### Setting shear strain between [001] and [100] for a target mean nearest-neighbour distance in InAgAu2 (Pmm2)

The question is at which shear strain between [001] and [100] the mean nearest-neighbour distance of InAgAu2 (Pmm2) reaches 2.883 Å, within 0.002 Å. Calculations with PBEsol in VASP answer it. Runs are available only at the following settings: 0, +1.2, +2.4 and +3.6 %.

Run one is at +1.2 %. It gives 2.869 Å. This falls short of the target. A second setting is tried to see the trend. At +2.4 % the result is 2.855 Å. A straight line through the last two runs reaches the target at about 0.0 %. The nearest available setting is 0 %. It gives 2.882 Å. This value counts as a match for the target of 2.883 Å. The search ends here.